Goal: find the pressure at which the density of HfRuPb2O6 (P4/mmm) reaches 9.816 g/cm³, within 0.030 g/cm³. Calculations with PBE in the unnamed plane-wave code answer this. Calculations are available at 0, 3, 6 and 9 GPa and at no other settings.

The first run, at 0 GPa, gives 9.647 g/cm³. Pressure raises the density. With the current value too low, that points to 3 GPa, which gives 9.833 g/cm³. This is within the tolerance, so the search ends.